### Finding the pressure that gives TaAlO4 (P-4m2) a chosen density

Aim of this experiment: find the pressure that brings the density of TaAlO4 (P-4m2) to 7.807 g/cm³ (tolerance 0.010 g/cm³). Method: PBEsol, as implemented in GPAW 26.7.0. Keep in mind that calculations are possible at 0, 1.5, 3, 4.5 and 6 GPa and at no other settings.

Run 1 is made at 0 GPa. Result: 7.699 g/cm³. Known from physics: pressure raises the density. With the current value too low, the search moves to 3 GPa and obtains 7.811 g/cm³. That is close enough to the target, and no further run is needed. Between the runs, an interpolation puts the exact target of 7.807 g/cm³ near 2.89 GPa.